**The biaxial strain in the (110) plane needed for a given volume per atom of SrF2 (fluorite)**

This section finds the biaxial strain in the (110) plane at which the volume per atom of SrF2 (fluorite) comes to 16.083 Å³, within 0.030 Å³, using calculations with PBE+D3(BJ) in SIESTA 5.4.2. Calculations are available only at -1.6, -0.8, 0, +0.8 and +1.6 %.

At 0 %, the first calculation gives 16.234 Å³.

The value found up to this point is too high. Stretching a crystal usually gives it more volume, so the search moves to −1.6 %, where the result is 15.940 Å³.

A linear estimate from the two latest runs gives about −0.82 %. Running at −0.8 %, the closest available setting, yields 16.084 Å³.

Since the value is now within the tolerance, no further runs are needed. The search took three runs in all.

For reference, the runs are summarized below in the order in which they were performed.

```
strain (%),volume per atom (Å³)
0,16.234
-1.6,15.940
-0.8,16.084
```